**Setting the strain along [0001] under uniaxial stress to match a wanted uniaxial stress for Si3Ge (R3m)**

Goal of this workflow: a uniaxial stress of 3.180 GPa (within 0.400 GPa) for Si3Ge (R3m), reached by adjusting the strain along [0001] under uniaxial stress. Each run is a Tersoff calculation in LAMMPS 22 Jul 2025. Calculations are possible at -2.4, -1.2, +1.2 and +2.4 %, and at no other settings.

Running at −1.2 % first, we obtain −1.990 GPa. We know that more stretching needs more tensile stress. With the current value too low, the workflow steps to +1.2 % and obtains 1.973 GPa.

Drawing a straight line through the last two points puts the target near +1.9 %. We run at +2.4 %, the closest setting we can use, and get 3.881 GPa. Between +1.2 % and +2.4 %, two adjacent settings, the result crosses 3.180 GPa, but neither lands within the tolerance. The nearest result is 3.881 GPa, from +2.4 %. Interpolating linearly between them gives an estimate of about +2.0 %.